The aim is to find the biaxial strain in the (001) plane that brings the strain normal to the plane of Hf4Co4Ge7 (I4/mmm) to -0.483 %, to within 0.050 %. Each run is a calculation with PET-OMat-S in UPET. Calculations are available only at -1, -0.5, +0.5 and +1 %.

At -1 %, the first calculation gives 0.556 %. The value found up to this point is too high. A crystal that is stretched in a plane usually gets thinner across it, so the search moves to +0.5 %, where the result is -0.269 %.

By a linear estimate from the last two runs, the target lies at about +0.89 %. The closest setting that can be used is +1 %, and it gives -0.516 %. Since the value is now within the tolerance, no further runs are needed. The search took three runs in all.